Here the question is which of 10 crystals that contain aluminium reaches a minimum direct gap of 3.0 eV, within 0.1 eV. The candidates are calculated with GLLB-SC in GPAW, one at a time. Before these calculations, the structures had been relaxed with another method, r2SCAN.

The following table lists the candidates together with their mean atomic mass, which is already known.

```
candidate	mean atomic mass (u)
ScAlN2 (R3m)	25.0
AlAs (P4_2/mnm)	51.0
AlIn3N4 (C2/m)	53.4
Al3InAs4 (Amm2)	61.9
GaAlP2 (R3m)	39.7
Al2GaN3 (I4/mmm)	27.6
ScAlN2 (Pca2_1)	25.0
BaAlBO3F2 (P-62c)	32.6
Al2GaN3 (C222)	27.6
GaAlAs2 (R3m)	61.6
```

Among crystals that contain aluminium, earlier results show a general pattern: where the mean atomic mass is higher, the minimum direct gap is mostly smaller. This helps guide the search.

First we calculate Al3InAs4 and obtain 2.1 eV. Below the target: a lower mean atomic mass is needed, and AlIn3N4, at 53.4 u, gives 1.9 eV. With AlIn3N4, the value moved away from the target rather than towards it. The mean atomic mass alone does not decide the outcome, so the search goes on. As the value falls short of the target, a crystal with a lower mean atomic mass is chosen next. This is AlAs, at 51.0 u, and the result is 2.8 eV. As the value falls short of the target, a crystal with a lower mean atomic mass is chosen next. This is GaAlP2, at 39.7 u, and the result is 3.0 eV. For GaAlP2 we obtain 3.0 eV, which meets the target. In total the search needed four runs.